# Which value of the share of Zn replaced by Cd gives MgZn3O4 (Amm2) the wanted mean nearest-neighbour distance

This section finds the share of Zn replaced by Cd that gives MgZn3O4 (Amm2) a mean nearest-neighbour distance of 2.08 Å, within 0.01 Å. All runs used r2SCAN as implemented in VASP. Only 0, 33.3, 66.7 and 100 % are available as settings for the runs.

The run at 33.3 % gives 1.98 Å. The value falls short of the target. A second run at 0 % gives 1.94 Å. Since the result moved away from the target, we tried 100 % instead. It gives 2.08 Å. The target was 2.08 Å, and this result is within the tolerance. The search ended after three runs.